# Biaxial strain in the (001) plane and the maximum zone-centre phonon frequency without LO shift of Ga3AlAs4 (P-4m2)

The aim is to find the biaxial strain in the (001) plane at which Ga3AlAs4 (P-4m2) has a maximum zone-centre phonon frequency without LO shift of 353.4 cm⁻¹ within 0.9 cm⁻¹, using PBE calculations in the unnamed plane-wave code. Runs are available only at -1, 0, +1 and +2 %.

Run 1 at 0 %: 365.3 cm⁻¹.

This is too high, and one run does not show which way to go, so a second run is made at +2 %. It gives 352.9 cm⁻¹.

The value falls inside the tolerance, and the search ends here.

The exact target of 353.4 cm⁻¹ would lie near +1.92 %, judging by interpolation between runs.